A target density among crystals with the wurtzite structure

Which of 9 crystals with the wurtzite structure has a density of 2.0 g/cm³, within 0.1 g/cm³? The density is calculated for one candidate at a time, with BLYP in GPAW 26.7.0. The mean atomic mass of each candidate is already known. It is listed below.

\begin{tabular}{lr}
\hline
candidate & mean atomic mass (u) \\
\hline
CdS & 72.23 \\
InP & 72.90 \\
MgS & 28.18 \\
InAs & 94.87 \\
ZnS & 48.72 \\
ZnO & 40.69 \\
GaAs & 72.32 \\
GaP & 50.35 \\
AlN & 20.49 \\
\hline
\end{tabular}

Earlier results for crystals with the wurtzite structure show that those with a higher mean atomic mass mostly have a higher density. This trend guided the choice of candidates.

The search starts with GaAs. The result is 4.7 g/cm³.

This is too high. A crystal with a lower mean atomic mass is next. This is MgS, with a mean atomic mass of 28.18 u. It gives 2.0 g/cm³.

This crystal is therefore the one sought.